Which of 8 crystals of space group P3m1 has a minimum direct gap of 0.850 eV, within 0.050 eV? We calculate the minimum direct gap for one candidate at a time, with PBE+D2 in Quantum ESPRESSO. Relaxation of the structures was done earlier, with PBEsol.

The mean atomic mass of each candidate is already known:

| candidate | mean atomic mass (u) |
|---|---|
| Al2SbAs | 62.66 |
| Zn4SeS3 | 54.58 |
| Cd4SeS3 | 78.10 |
| Y2AlInN4 | 46.96 |
| MgZnO2 | 30.42 |
| GaAlN2 | 31.18 |
| Si7Ge5 | 46.65 |
| InAlN2 | 42.45 |

For crystals of space group P3m1, earlier results link a higher mean atomic mass mostly to a smaller minimum direct gap. The next candidate is chosen accordingly.

MgZnO2 comes first and gives 1.830 eV. Above target. The next candidate, Y2AlInN4, has a higher mean atomic mass of 46.96 u and gives 1.218 eV. A straight line through the last two results puts the target at a mean atomic mass of about 56.91 u. Of the remaining candidates, Zn4SeS3 comes nearest (54.58 u) and gives 1.697 eV. The result for Zn4SeS3 moved away from the target, against the rule of thumb, so mean atomic mass is not all that counts. The search continues. Since the value is too high, we pick Cd4SeS3, whose mean atomic mass is higher at 78.10 u. The result is 0.825 eV. The target of 0.850 eV is met, and the search ends with this crystal.